**TeO2 (P4_32_12): which biaxial strain in the (001) plane gave the strain normal to the plane we were after**

The question was at which biaxial strain in the (001) plane the strain normal to the plane of TeO2 (P4_32_12) would reach 0.6 %, within 0.1 %, and we answered it with PBE calculations in VASP 6.6.1. Only the settings -1.6, -0.8, +0.8 and +1.6 % are admissible for the calculations.

We started at +1.6 % and got -0.4 %.

Since a crystal that is stretched in a plane usually gets thinner across it, and our value was too low, we went to -0.8 % next. It came out at 0.3 %.

A straight line through the last two runs reached the target at about -1.83 %. The nearest setting available was -1.6 %, and it gave 0.6 %.

That fell inside the tolerance, and we were done after three runs.

Here are all the runs we just went through, in the order we did them.

```
strain (%)  normal strain (%)
1.6                      -0.4
-0.8                      0.3
-1.6                      0.6
```